The search here runs through 11 films with (11-20) faces, looking for an ionisation energy of 5.73 eV within 0.05 eV. Each candidate is calculated in turn with PBEsol, using VASP. Structural relaxation was done beforehand, with PBE.

The table below lists the band gap of each candidate, taken from earlier calculations.

\begin{tabular}{lrrr}
\hline
candidate & crystal structure & film & band gap (eV) \\
\hline
InN(11-20) & wurtzite & 5.3 Å & 0.3 \\
ZnCdTeSe(11-20) & R3m & 8.8 Å & 1.4 \\
SiGe5(11-20) & P3m1 & 8.1 Å, H-capped & 1.0 \\
Li3As(11-20) & P6/mmm & 11.3 Å & 0.8 \\
Ga2AsP(11-20) & P3m1 & 7.9 Å & 1.5 \\
InCuO2(11-20) & R3m & 3.5 Å & 0.8 \\
BaSb2O6(11-20) & P-31m & 10.8 Å & 2.1 \\
Mg3ZnO4(11-20) & R-3m & 7.6 Å & 1.3 \\
Ga2PN(11-20) & P3m1 & 7.1 Å & 1.0 \\
AlInP2(11-20) & R3m & 4.0 Å & 2.0 \\
Al2AsP(11-20) & P3m1 & 5.9 Å & 1.1 \\
\hline
\end{tabular}

Earlier results for films with (11-20) faces show that those with a larger band gap mostly have a higher ionisation energy as well, which helps guide the choice.

The search starts with Ga2AsP(11-20), which gives 5.37 eV. Below the target, then. Next in line is AlInP2(11-20), chosen for its larger band gap of 2.0 eV, and it gives 5.76 eV. This is the crystal the search was looking for, found after two runs.